Goal: a maximum zone-centre phonon frequency without LO shift of 304.6 cm⁻¹, within 20.0 cm⁻¹, among 11 crystals of four elements. One candidate per run, calculated with PBE+D3(BJ) in GPAW.

From earlier calculations, the candidates have the following values of mean nearest-neighbour distance:

```
candidate	mean nearest-neighbour distance (Å)
W3MoTe2Se6 (Pmm2)	2.563
GeSnSe2S2 (P2/m)	2.521
Na2CaH2Cl2 (P4/mmm)	2.511
ZrTiSe2S2 (P3m1)	2.527
ZrHfSe2S2 (Pm)	2.582
In4TeSe2S (P3m1)	2.674
Li5GaTeN2 (P4/mmm)	2.086
AlPTe2S2 (C2)	2.252
GaInTeSe (P3m1)	2.637
SbAsTe2S (R3m)	2.828
Sb2TeSeS (R3m)	2.852
```

Among crystals of four elements, earlier results show that a larger mean nearest-neighbour distance mostly goes with a lower maximum zone-centre phonon frequency without LO shift. This guides the choice of candidates. The first candidate is GeSnSe2S2, with a maximum zone-centre phonon frequency without LO shift of 325.9 cm⁻¹. This is too high, so the next candidate has a larger mean nearest-neighbour distance: ZrTiSe2S2, with 2.527 Å. It gives 338.1 cm⁻¹. The step to ZrTiSe2S2 led away from the target, which shows that mean nearest-neighbour distance is only a rough guide. The search proceeds. Next, with a larger mean nearest-neighbour distance: W3MoTe2Se6 (2.563 Å), giving 315.8 cm⁻¹. This crystal is the one sought, and the search ends.